I wanted to find the share of Cs replaced by K at which the mean nearest-neighbour distance of CsF (rock salt) reaches 2.9110 Å, within 0.0200 Å, using PBEsol calculations in VASP 6.6.1. Only the settings 0, 25, 50, 75 and 100 % are open to me for calculations.

I started at 0 % and obtained 2.9785 Å.

I started at the end of the available range and got a value that was too high. That leaves only the settings on one side, and I continued with 50 %, which gave 2.8471 Å.

From a straight line through the last two runs I expected the target near 26 %. The run at 25 %, the nearest setting, gave 2.9223 Å.

With 2.9223 Å at 25 %, the target of 2.9110 Å is met after three runs.